At what pressure does MnSe (NiAs type) attain a lattice parameter a of 3.6748 Å, to within 0.0300 Å? Calculations with PBEsol in VASP 6.6.1 are used to answer this. Within this study, a crystal can be evaluated at 0, 4, 8 and 16 GPa only.

Starting at 0 GPa, one obtains 3.7624 Å. The result up to this point is too high. Given that pressure usually shortens the lattice parameters, the setting 4 GPa is examined next. It gives 3.6594 Å. The target of 3.6748 Å is thereby met within the tolerance, and the search stops here.